Task: find the biaxial strain in the (001) plane at which the volume per atom of GeO2 (rutile) reaches 9.48 Å³, within 0.02 Å³. Calculations with PET-OMat-S+D3(BJ) in UPET answer this. Permitted settings for the runs are -1.5, -0.75, 0, +0.75 and +1.5 %. Intermediate values are not available.

The first run, at 0 %, gives 9.59 Å³.

The current value is too high, and stretching a crystal usually gives it more volume. The search therefore moves to -0.75 %. The result there is 9.49 Å³. This is close enough to 9.48 Å³. The search is complete.